**Finding the strain along [100] under uniaxial stress at which Al3CoPtIr (P4mm) reaches a chosen density of states near the Fermi level**

Suppose we need Al3CoPtIr (P4mm) with a density of states near the Fermi level of 0.362 states/eV per atom, within 0.004 states/eV per atom. Which strain along [100] under uniaxial stress achieves this? Calculations with LDA in SIESTA 5.4.2 will tell. The crystal structures used here had previously been relaxed with PBEsol. Calculations are available only at the following settings: -1.6, -0.8, 0, +0.8 and +1.6 %.

We begin at +0.8 % and obtain 0.406 states/eV per atom.

So far the value is above the target. A second point at 0 % gives 0.385 states/eV per atom.

Drawing a straight line through the last two points gives an estimate of about -0.88 %. We run the nearest setting, -0.8 %, and get 0.362 states/eV per atom.

Here the result meets the target within the tolerance, and the search is complete after three runs.